Using PBE in SIESTA 5.4.2, we calculate the effective electron mass of 10 crystals of four elements one at a time until one reaches 0.456 mₑ, within 0.040 mₑ. The calculations start from crystal structures that r2SCAN has already relaxed.

Previous calculations supply the minimum direct gap for all candidates, which the table shows.

```
candidate    structure  minimum direct gap (eV)
AgHgAsTe3           Cc                      1.0
Ba2HfTiO6         Pmm2                      2.7
Ba4CaSn5O15     P4/mmm                      1.3
HfSi2GeO8         Pmmm                      1.6
Sc2AlIn2N5        C2/m                      1.6
MgZnSi2O6         C2/c                      4.5
LuZrNO2           Pmma                      1.2
KHf2BiO6          Amm2                      3.9
LaZrNO2           Pmma                      1.4
Mg3Zn2Cd3O8       Pmm2                      1.1
```

Earlier results for crystals of four elements show that those with a larger minimum direct gap mostly have a larger effective electron mass. We use this to guide the choice. The first candidate is Ba2HfTiO6. It gives 1.632 mₑ. Too high. A smaller minimum direct gap should help, so we try AgHgAsTe3 (1.0 eV) and get 0.327 mₑ. A straight line through the last two results puts the target at a minimum direct gap of about 1.2 eV. Of the candidates left, LuZrNO2 comes nearest (1.2 eV), and it gives 0.302 mₑ. Contrary to the rule of thumb, LuZrNO2 takes us further from the target. Clearly, the minimum direct gap is not all that counts. Since the value lies below the target, we move to a larger minimum direct gap and take HfSi2GeO8, at 1.6 eV. It yields 0.452 mₑ. With this crystal the search is complete after four runs, since it is the one we are looking for.